### KCl (rock salt): choice of pressure for a target density

For KCl (rock salt), the pressure is varied until the density comes within 0.03 g/cm³ of 2.18 g/cm³. All runs use optB88-vdW in SIESTA. No setting other than 0, 2, 4 and 8 GPa is open for a run.

At 0 GPa, the first result is 2.00 g/cm³. A value that is too low calls for a change of setting. It is known that pressure raises the density. This points to 4 GPa. With 4 GPa, the value is 2.31 g/cm³. A straight line through the last two runs reaches the target at about 2.3 GPa. The nearest available setting is 2 GPa. It gives 2.17 g/cm³. The result meets the target within the tolerance. No further runs are needed.

Runs, in the order performed:

```json
[
  {"pressure (GPa)": 0, "density (g/cm³)": 2.00},
  {"pressure (GPa)": 4, "density (g/cm³)": 2.31},
  {"pressure (GPa)": 2, "density (g/cm³)": 2.17}
]
```